Choosing the pressure for a set lattice parameter c in Ti7C3N4 (I4mm)

This search looks for the pressure that gives Ti7C3N4 (I4mm) a lattice parameter c of 30.1752 Å ± 0.0080 Å. The runs are made with LAK in VASP 6.6.1. Runs are possible only at 0, 1.5, 3 and 4.5 GPa.

The first run, at 0 GPa, gives 30.2285 Å. So far the value is too high. It is known that pressure usually shortens the lattice parameters. This points to 3 GPa as the next setting. The result is 30.1186 Å. Joined by a straight line, the last two runs reach the target at about 1.5 GPa. So the next run is at 1.5 GPa, the nearest setting available. It gives 30.1721 Å. This is within the tolerance of the target. The search ends with three runs in total.